Among 11 crystals that contain aluminium, one with a bulk modulus of 46.9 GPa, within 3.0 GPa, is sought. Candidates are calculated one at a time with PBE in the unnamed plane-wave code. Values of formation energy for the candidates, taken from earlier calculations:

```
candidate               formation energy (eV/atom)
AlGa4As5 (I-4m2)                             −0.38
Al3As2P (Cmc2_1)                             −0.53
Al2Ga2SbAs3 (R3m)                            −0.35
Al2Ga2AsP3 (R3m)                             −0.50
Sc2AlN3 (R3)                                 −1.53
Al3In3Sb2AsP3 (Pmm2)                         −0.28
TaNbAl2Pb4O12 (I4/mmm)                       −2.14
Al4CoAg (R-3m)                               −0.18
Al2GaAsN2 (Imm2)                             −0.64
AlGa3Sb4 (P-4m2)                             −0.16
Al3AsP2 (P3m1)                               −0.57
```

In earlier results for crystals that contain aluminium, the bulk modulus is mostly lower where the formation energy is higher. Candidates are chosen accordingly. Starting with Al4CoAg gives 93.7 GPa. This is too high, so a crystal with a higher formation energy comes next: AlGa3Sb4, with −0.16 eV/atom. It gives 44.8 GPa. AlGa3Sb4 meets the target of 46.9 GPa with 44.8 GPa, after two runs.